Screening crystals that contain tin by mean nearest-neighbour distance

This part looks for a crystal among 9 crystals that contain tin whose mean nearest-neighbour distance is 2.9612 Å, with a tolerance of 0.0200 Å. Candidates are calculated one after the other with PBEsol, using GPAW.

The following table gives the mean atomic mass of all candidates, which is known beforehand.

| candidate | structure | mean atomic mass (u) |
|---|---|---|
| SnPbSe2 | P4/nmm | 120.96 |
| WSnTe2Se2 | P-1 | 119.28 |
| SiSn5C6 | P31m | 57.81 |
| Nb3Sn | Cu3Au type | 99.36 |
| Co2AgSn | Pmm2 | 86.11 |
| CdSnS2 | P4/mmm | 73.81 |
| Si2Ge3Sn3 | Pmm2 | 78.77 |
| SiGe7Sn4 | P3m1 | 84.28 |
| Si7Sn3 | Imm2 | 55.27 |

The choice of candidates was guided by a trend seen in earlier results for crystals that contain tin: those with a higher mean atomic mass mostly have a larger mean nearest-neighbour distance. Co2AgSn is calculated first, with a result of 2.6471 Å. The value is too low. The next choice is therefore WSnTe2Se2, which has a higher mean atomic mass of 119.28 u, and its result is 2.6276 Å. With WSnTe2Se2, the value moved away from the target instead of closer, which shows that the mean atomic mass does not decide everything. The search therefore continues. Since the result is below the target, a crystal with a higher mean atomic mass is chosen next. This is SnPbSe2, whose mean atomic mass is 120.96 u, and it gives 2.9723 Å. This is within the tolerance of the target, so this crystal is the one that was looked for.